At which biaxial strain in its plane does the work function of Ti3SnSe8 (single layer) come to 5.38 eV, within 0.01 eV? The search answers this with PBE calculations in CP2K 2026.2. The crystal structures had been relaxed with PBEsol before these calculations. Calculations are available only at -2, -1, 0, +1 and +2 %.

The first run is at 0 %. It gives 5.31 eV. The result is too low. A single run cannot show the direction. The next run is at -1 %, and it gives 5.29 eV. The last change increased the distance to the target. The search switches to +1 %. The result is 5.38 eV. This is within the tolerance. The search ends here.